## Screening crystals that contain zinc by band gap

Which of 15 crystals that contain zinc has a band gap of 4.153 eV, within 0.100 eV? The band gap is calculated with HSE06@PBE in GPAW 26.7.0, one candidate at a time. Before the property calculations, each structure was relaxed with PBEsol. Known values of mean atomic mass for all candidates:

| candidate | structure | mean atomic mass (u) |
|---|---|---|
| MgZn3O4 | Pmm2 | 35.6 |
| Zn3CdSe2S2 | Cmm2 | 66.3 |
| Mg3ZnO4 | Pmm2 | 25.3 |
| MgZnF4 | I4_1md | 27.6 |
| MgZn2S3 | C222_1 | 41.9 |
| KZnSb | P-6m2 | 75.4 |
| Mg3Zn2CdO6 | P1 | 34.3 |
| Zn2CdSe3 | P6_3mc | 80.0 |
| Mg5ZnS6 | C2/m | 31.6 |
| Zn2Cd2GeSnO8 | Pmm2 | 48.2 |
| Zn4TeSe3 | Amm2 | 78.3 |
| Mg3ZnO4 | Pm-3m | 25.3 |
| Zn6Se5S | P3m1 | 68.3 |
| MgZn2Te3 | P6_3mc | 89.6 |
| NaZnHI2 | Pmmm | 68.6 |

Earlier results for crystals that contain zinc show that those with a higher mean atomic mass mostly have a smaller band gap. This guides the choice of candidates.

Candidate 1, MgZn3O4, yields 3.002 eV.

Below target, so the search moves to Mg3ZnO4 (Pm-3m), with a lower mean atomic mass (25.3 u), and obtains 4.206 eV.

This value matches the target of 4.153 eV within the tolerance, so the search ends with this crystal.